We run MACE with MACE-MPA-0+D3(BJ) at several values of the strain along [100] under uniaxial stress until the uniaxial stress of BiS2 (C2/m) lies within 0.1 GPa of -0.5 GPa. The setup permits runs at -1.6, -0.8, +0.8 and +1.6 %. No intermediate or further settings enter the calculation.

Starting at -1.6 %, we find -1.1 GPa. The current value is too low. Since more stretching needs more tensile stress, the search moves to +0.8 %, which gives 0.5 GPa. The last two runs define a line that meets the target at roughly -0.70 %. We take the nearest setting, -0.8 %, and get -0.5 GPa. With this result inside the tolerance around the target of -0.5 GPa, the search concludes after three runs.